This section looks for the biaxial strain in the (0001) plane at which Al2In (CdI2 type) has a mean nearest-neighbour distance of 2.868 Å. A deviation of 0.001 Å is allowed. The calculations use r2SCAN in VASP 6.6.1. The set of possible settings is -3, -2, -1 and 0 %, and no others can be run.

At 0 %, the first run gives 2.883 Å. So far the result is too high. Since stretching a crystal usually moves its atoms apart, the next setting should be -2 %. The run with -2 % gives 2.868 Å. This is within the tolerance. The search is complete.